We want the density of AlN (rock salt) to be 4.082 g/cm³, give or take 0.005 g/cm³. The setting we change is the strain along [111] under uniaxial stress. Each run is a PBEsol calculation in VASP 6.6.1. The calculations can be done at -1, 0, +1 and +2 %. No other settings are available.

The first run, at 0 %, gives 4.114 g/cm³. The last value was too high. Since stretching a crystal usually lowers its density, the right move is toward +1 %. The result there is 4.079 g/cm³. This is close enough to the target of 4.082 g/cm³, and we stop after two runs. For exactly 4.082 g/cm³, we would need about +0.91 %, by interpolation between the runs.